# Picking one of the crystals of three elements by its minimum direct gap

Question: which of 12 crystals of three elements reaches a minimum direct gap of 1.99 eV, within 0.10 eV? Candidates are taken one by one and calculated with vdW-DF-cx in SIESTA. The crystal structures were relaxed beforehand with LDA, a different method from the one used for these values.

We already have the mean atomic mass for all candidates, as listed here.

| candidate | mean atomic mass (u) |
|---|---|
| Ba3TiO5 (I4/mcm) | 60 |
| LiLaI4 (Pmc2_1) | 109 |
| Al5InN6 (R3) | 28 |
| ScAl5N6 (R3) | 22 |
| Al5GaN6 (R3) | 24 |
| ZrTiO4 (Cmmm) | 34 |
| Na3LiS4 (P-3m1) | 26 |
| Ta3VO10 (Pm) | 54 |
| ScInO3 (R3c) | 42 |
| YAl5N6 (R3) | 26 |
| LaAgI4 (Pmc2_1) | 126 |
| ScAlN2 (R3m) | 25 |

Among crystals of three elements, a higher mean atomic mass has mostly gone with a smaller minimum direct gap in earlier results. The search uses this to pick candidates. First calculated: ScAlN2, giving 3.15 eV. The result is too high. We move to a crystal with a higher mean atomic mass, Ba3TiO5 (60 u), which gives 2.65 eV. The linear estimate from the last two results is a mean atomic mass of about 106 u. The closest remaining candidate is LiLaI4 (109 u). It gives 2.12 eV. A straight line through the last two results puts the target at a mean atomic mass of about 121 u. Of the crystals left, LaAgI4 comes nearest, at 126 u, and gives 1.98 eV. So this crystal meets the target 1.99 eV, and no further candidates need to be checked.